Which of 13 zirconium-doped crystals that contain nitrogen has a change in volume per atom of 1.7 %, within 0.1 %? To find out, we calculate the change in volume per atom for one candidate after another with MACE-MPA-0 in MACE 0.3.16.

The table below collects the distance to the site's neighbours for every candidate, taken from earlier calculations.

<table>
<tr><th>candidate</th><th>crystal structure</th><th>defect</th><th>mean distance to neighbours (Å)</th></tr>
<tr><td>HfCr3N4</td><td>Pm-3m</td><td>Zr-doped, cell of 32 atoms</td><td>2.23</td></tr>
<tr><td>HfNbCN</td><td>R3m</td><td>Zr-doped, cell of 28 atoms</td><td>2.29</td></tr>
<tr><td>Mg2TaN3</td><td>C2/m</td><td>Zr-doped, cell of 36 atoms</td><td>2.21</td></tr>
<tr><td>Ti2CN</td><td>P4/mmm</td><td>Zr-doped, cell of 32 atoms</td><td>2.21</td></tr>
<tr><td>AlN</td><td>rock salt</td><td>Zr-doped, cell of 54 atoms</td><td>2.14</td></tr>
<tr><td>MoN</td><td>P6_3mc</td><td>Zr-doped, cell of 32 atoms</td><td>2.24</td></tr>
<tr><td>YSc2AlN4</td><td>P2/m</td><td>Zr-doped, cell of 32 atoms</td><td>2.24</td></tr>
<tr><td>Sc2GaN3</td><td>P-3m1</td><td>Zr-doped, cell of 24 atoms</td><td>2.25</td></tr>
<tr><td>Ta3NbN4</td><td>Pmm2</td><td>Zr-doped, cell of 32 atoms</td><td>2.27</td></tr>
<tr><td>Hf3TiN4</td><td>Pm-3m</td><td>Zr-doped, cell of 32 atoms</td><td>2.31</td></tr>
<tr><td>YSc2InN4</td><td>P4mm</td><td>Zr-doped, cell of 32 atoms</td><td>2.30</td></tr>
<tr><td>Hf3C2N</td><td>I4/mmm</td><td>Zr-doped, cell of 30 atoms</td><td>2.32</td></tr>
<tr><td>HfTiN2</td><td>P4/mmm</td><td>Zr-doped, cell of 32 atoms</td><td>2.25</td></tr>
</table>

For zirconium-doped crystals that contain nitrogen, earlier results suggest that the distance to the site's neighbours and the change in volume per atom mostly move in opposite directions, so those with a larger distance to the site's neighbours tend to have a smaller change in volume per atom. This guides the choice. The first candidate is Zr-doped HfTiN2, and its change in volume per atom comes out as 0.4 %. Because the result is too low, we choose Zr-doped Mg2TaN3 next, whose distance to the site's neighbours of 2.21 Å is smaller. Its value is 1.7 %. The calculation for Zr-doped Mg2TaN3 gives 1.7 %, which meets the target of 1.7 %. In total, two runs were needed.